**Locating the strain along [0001] under uniaxial stress at which MgCdS2 (P3m1) attains a prescribed band gap**

This section follows a search for the strain along [0001] under uniaxial stress that gives MgCdS2 (P3m1) a band gap of 2.051 eV, within 0.008 eV, the band gap being calculated with PBE+D3(BJ) in Quantum ESPRESSO. The calculations, however, can be carried out only at the settings -1.5, 0, +1.5 and +3 %, and the answer must therefore be sought among these values.

The first run, at 0 %, gives 2.005 eV. The result falls short of the target. With only one run it is not yet known which way the setting should change, so a second run follows at +1.5 %, and it yields 1.952 eV. Drawing a straight line through the last two points, one expects the target near −1.3 %. The run at −1.5 %, the nearest setting to this, yields 2.046 eV. The value is within the tolerance, so the search stops at this point.